Which of 9 crystals of space group P-3m1 that contain tungsten has a mean nearest-neighbour distance of 2.5465 Å, within 0.0200 Å? The mean nearest-neighbour distance is calculated with PBE in VASP, one candidate at a time. Each candidate comes with its mean atomic mass, which is already known:

```
candidate  mean atomic mass (u)
Ta2W                        182
HfW2MoN4                     87
Nb2W                        123
TiWSe2                       97
Ru2W                        129
CrWMo2N4                     60
WMoSb2                      131
Hf4W2BN                     138
MnWSb2                      121
```

For crystals of space group P-3m1 that contain tungsten, earlier results link mean atomic mass and mean nearest-neighbour distance: where the mean atomic mass is higher, the mean nearest-neighbour distance is mostly larger. This trend guides the choice.

The calculation for MnWSb2, the first candidate, gives 2.7367 Å. Above the target: the next choice is TiWSe2, with a lower mean atomic mass of 97 u, giving 2.5909 Å. Joining the last two results by a straight line gives a mean atomic mass of about 90 u. Among those left, HfW2MoN4, at 87 u, is nearest. Its result is 2.2047 Å. The search ends without a match. From the results so far and the rule that guided the search, the wanted crystal should have a mean atomic mass between 87 u and 97 u. None of the untried candidates falls in that range. The closest result is that of TiWSe2, with 2.5909 Å.